At what biaxial strain in the (0001) plane does the Fermi velocity of WN (wurtzite) come to 3.827 ×10⁵ m/s, give or take 0.020 ×10⁵ m/s? This search answers the question with PBEsol calculations run in VASP 6.6.1. Runs are available at 0, +1, +2 and +3 % and at no other settings.

The first run, at 0 %, gives 3.960 ×10⁵ m/s.

With the first run at a limit of the range and its value too high, the remaining choices all lie on one side. The run at +2 % yields 3.699 ×10⁵ m/s.

A straight line through the last two runs reaches the target at about +1.0 %. The nearest available setting is +1 %, which gives 3.814 ×10⁵ m/s.

This is within the tolerance, so the search is complete.